# Finding the pressure that gives ZrTaWN3 (P3m1) a chosen volume per atom

The task is to find the pressure at which ZrTaWN3 (P3m1) has a volume per atom of 10.352 Å³, to within 0.030 Å³. The calculations use PBEsol in GPAW 26.7.0. Only the following settings are available for runs: 0, 5, 10 and 20 GPa.

We begin at 0 GPa and obtain 10.666 Å³.

At this stage the value is too high. Physics helps with the next step: pressure lowers the volume per atom. We therefore choose 10 GPa, which gives 10.366 Å³. Since this is within the tolerance, the search is finished after two runs.